Finding the share of Ga replaced by In that gives AlGa3AsP3 (R3m) the wanted mean nearest-neighbour distance

We want the share of Ga replaced by In at which AlGa3AsP3 (R3m) has a mean nearest-neighbour distance of 2.4563 Å, give or take 0.0070 Å. I used SevenNet-l3i5 in SevenNet 0.13.0 to find it. I can only run it at 0, 33.3, 66.7, 83.3 and 100 %.

Starting at 100 %, I got 2.5374 Å. Since the first run already used a setting at the end of the range, there was nowhere to go but back. Its value had been too high. I moved to 83.3 %. That run gives 2.4891 Å. The linear estimate from the last two runs is about 72 %. I used 66.7 %, the closest setting, and got 2.4606 Å. This is close enough to 2.4563 Å. The search ends after three runs.